This section concerns the strain along [110] under uniaxial stress needed for the transverse strain of NaLaTi2O6 (P4/mmm) to reach -0.173 %, within a tolerance of 0.040 %. I ran PET-OMAD-S+D3(BJ) calculations in UPET at successive settings. Calculations can be carried out only at the following settings: -1.6, -0.8, +0.8 and +1.6 %.

The first run, at -0.8 %, gave 0.205 %. It is known that a crystal that is stretched in one direction usually shrinks across it. As my value so far was too high, I moved to +0.8 %, where the calculation gave -0.194 %.

This is close enough to -0.173 % to fall within the tolerance, so no further runs were needed. From the runs performed, I estimate that exactly -0.173 % corresponds to about +0.716 %.